Finding a target minimum direct gap among crystals of space group F-43m

The runs below search 10 crystals of space group F-43m for one whose minimum direct gap is 2.0 eV, allowing 0.1 eV either way. Each run covers one candidate and uses LDA in ABINIT. The crystal structures had been relaxed with PBEsol before these calculations were made. The search uses the mean atomic mass of each candidate, already known and given in this table.

```
candidate,mean atomic mass (u)
BaTeO4,54.8
BaSO4,38.9
KBaZrNbO6,45.7
BaSeO4,46.7
BaNaNbSnO6,46.8
KBaNbPbO6,57.3
BaNaHfNbO6,52.8
KBaNbSnO6,48.4
KBaHfNbO6,54.4
BaNaZrNbO6,44.0
```

Within crystals of space group F-43m, previous results show an opposite trend between the two properties: as the mean atomic mass increases, the minimum direct gap mostly decreases. The next candidate is chosen with this in mind.

The first candidate is BaNaNbSnO6, and its minimum direct gap comes out as 3.3 eV.

That is above the target. The next candidate therefore has a higher mean atomic mass: BaTeO4, at 54.8 u, which gives 2.0 eV.

It matches the target of 2.0 eV, so the search ends here.